Among 9 films with (001) faces, we look for a minimum direct gap of 3.57 eV, within 0.06 eV, and run LDA in VASP on one candidate at a time.

Each candidate already has a calculated mean nearest-neighbour distance, shown in the table.

| candidate | crystal structure | film | mean nearest-neighbour distance (Å) |
|---|---|---|---|
| Ba2SnO4(001) | – | 13 Å, Ba at the surface | 2.2390 |
| Si5S2O8(001) | – | 9 Å, S at the surface | 1.6554 |
| ScTaO4(001) | P2/c | 5.1 Å | 1.8895 |
| Mg4ZnO5(001) | Immm | 14.8 Å | 2.0416 |
| SrS(001) | – | 9 Å, Sr at the surface | 2.9275 |
| Sn2Pb3S5(001) | – | 15 Å, Sn at the surface | 2.7477 |
| MgSiO3(001) | Pnma | 4.7 Å | 1.7620 |
| MgF2(001) | rutile | 4.5 Å | 1.8718 |
| SiO2(001) | P4_12_12 | 6.9 Å | 1.5785 |

Earlier work on films with (001) faces shows the minimum direct gap mostly falling as the mean nearest-neighbour distance rises, so candidates with a larger mean nearest-neighbour distance are expected to have a smaller minimum direct gap.

Our first calculation, on Sn2Pb3S5(001), returns 0.47 eV. The value falls short, so we move to MgSiO3(001), with a smaller mean nearest-neighbour distance of 1.7620 Å. It returns 3.56 eV. This crystal meets 3.57 eV, and the search concludes.